Using LDA in SIESTA 5.4.2, we calculate the longitudinal speed of sound of Si (diamond) at several settings of the share of Si replaced by C, looking for the one that gives 18.29 km/s within 0.50 km/s. Runs are available at 0, 62.5, 75 and 100 % and at no other settings.

A first calculation at 75 % yields 13.98 km/s. This falls short of the target. To find out which way to move, we make a second run at 0 %, which gives 8.79 km/s. We moved away from the target, so the next run is on the other side, at 100 %. The result is 18.24 km/s. This result is close enough to the target, so the search stops after three runs.